**Adjustment of biaxial strain in the (11-20) plane to set the volume per atom of AlFeBi2O6 (R3)**

The volume per atom of AlFeBi2O6 (R3) was to be brought to 12.8 Å³, within 0.1 Å³, by choice of the biaxial strain in the (11-20) plane. The runs used PBE in GPAW. Runs were possible only at the following settings: 0, +0.8, +1.6 and +2.4 %.

The first run, at +1.6 %, gave 12.6 Å³. The value so far was too low. Since stretching a crystal usually gives it more volume, the next run used +2.4 %, which gave 12.8 Å³. That met the target of 12.8 Å³ within the tolerance, so the search stopped.